Runs with MS2 in VASP 6.6.1 are used to find the biaxial strain in the (0001) plane at which AlBN2 (R3m) has a density of 3.28 g/cm³, to within 0.01 g/cm³. Calculations are available only at the following settings: -1.5, 0, +1.5 and +3 %.

The search begins at -1.5 %, which gives 3.45 g/cm³.

It is known that stretching a crystal usually lowers its density. With the current value too high, the next run therefore uses +1.5 % and returns 3.28 g/cm³.

As this falls within the tolerance, the search is complete.